# Selecting from crystals that contain sulfur by effective electron mass

Target effective electron mass 0.10 mₑ, tolerance 0.02 mₑ, among 10 crystals that contain sulfur. Calculations one candidate at a time, TPSS in VASP 6.6.1. Geometries come from an earlier relaxation with PBE+D3(BJ).

Known minimum direct gap per candidate, taken from previous calculations:

| candidate | structure | minimum direct gap (eV) |
|---|---|---|
| In4Se3S | P3m1 | 0.5 |
| Ga3InSe2S2 | P3m1 | 1.1 |
| MoSeS | P6_3mc | 1.6 |
| WSeS | P6_3mc | 1.7 |
| Al4Se3S | P3m1 | 2.6 |
| HfPtS4 | P2/m | 1.0 |
| TiSnS4 | P-3m1 | 0.6 |
| BiSbS3 | C2/m | 0.6 |
| InSbS3 | C2/m | 1.3 |
| InSbS3 | R3m | 0.8 |

Guide for the search: in crystals that contain sulfur, earlier results pair a larger minimum direct gap mostly with a larger effective electron mass.

1. First run on Al4Se3S: 0.74 mₑ.
2. The result is too high. The next candidate is BiSbS3, with a smaller minimum direct gap of 0.6 eV. It gives 0.21 mₑ.
3. Since the value is above the target, In4Se3S follows, with its smaller minimum direct gap of 0.5 eV. It gives 0.10 mₑ.

This crystal meets the target within tolerance, found after three runs. End of search.